**Finding the wanted mean nearest-neighbour distance among crystals of space group P3m1**

This exercise looks for a mean nearest-neighbour distance of 2.0187 Å, within 0.0300 Å, among 11 crystals of space group P3m1. Candidates are run one after the other with PET-MAD-S 1.6 in UPET.

For guidance we use the mean atomic mass, which is known for all candidates:

| candidate | mean atomic mass (u) |
|---|---|
| Ti2GeSnC2 | 51.85 |
| AlGa5In2N8 | 44.83 |
| Cd6TeSe3S2 | 91.92 |
| CdCu3S4 | 53.91 |
| TaWSi | 130.96 |
| TiAl2Mo | 49.45 |
| ScCuNF | 35.38 |
| Sc2GaN3 | 33.61 |
| TaVN | 81.97 |
| SiGe11 | 68.92 |
| CaMgTe2 | 79.90 |

Earlier results for crystals of space group P3m1 show that those with a higher mean atomic mass mostly have a larger mean nearest-neighbour distance. This guides the choice of the next candidate. The search begins with CdCu3S4, which gives 2.2811 Å. This is too high, so the next candidate has a lower mean atomic mass: Sc2GaN3, with 33.61 u. It gives 2.0267 Å. With this result the target of 2.0187 Å is met, and the search among the crystals is complete.